# Picking a crystal by its volume per atom: a look at crystals of space group P-6m2 that contain tin

We are looking for a crystal with a volume per atom of 23.0 Å³, within 1.0 Å³, among 11 crystals of space group P-6m2 that contain tin. The volume per atom of each candidate is calculated with PBE in the unnamed plane-wave code, one by one. Each candidate's mean atomic mass is known in advance, as the table shows:

| candidate | mean atomic mass (u) |
|---|---|
| CuSn5 | 109.5 |
| Zn2SnN2 | 55.5 |
| CuSn2 | 100.3 |
| SnSe4 | 86.9 |
| HfSnTeS3 | 86.8 |
| SiSn2 | 88.5 |
| Co2Sn | 78.9 |
| Si2Sn5 | 92.8 |
| SiSnTeSe3 | 85.2 |
| Cu5Sn | 72.7 |
| Cu3Sn2 | 85.6 |

The choice is guided by a pattern seen earlier in crystals of space group P-6m2 that contain tin. Those whose mean atomic mass is higher mostly have a larger volume per atom.

Co2Sn goes first, and its volume per atom comes out at 16.0 Å³. That falls short of the target, which points to a higher mean atomic mass. The choice is SiSn2, with a mean atomic mass of 88.5 u, and it comes out at 23.9 Å³. So this is the crystal we set out to find, and it took two runs to get there.